The aim of this experiment is to find the biaxial strain in the (001) plane at which NiCu3 (C2/m) has a volume per atom of 11.84 Å³, with a tolerance of 0.01 Å³. The runs use EAM in LAMMPS 22 Jul 2025. Within this protocol, a run can be made at each of 0, +0.75, +1.5 and +2.25 %, and at no setting outside this list.

We begin at 0 %, which yields 11.69 Å³.

Because stretching a crystal usually gives it more volume, a result that is too low tells us which side to search next. The protocol takes +0.75 % and obtains 11.77 Å³.

From the last two results a linear estimate of +1.41 % follows. The nearest available setting to this is +1.5 %, which gives 11.84 Å³.

The deviation from the target is now within the tolerance. The search therefore ends after three runs.

Each run mentioned above appears once in the table below, in the order of execution.

| strain (%) | volume per atom (Å³) |
|---|---|
| 0 | 11.69 |
| 0.75 | 11.77 |
| 1.5 | 11.84 |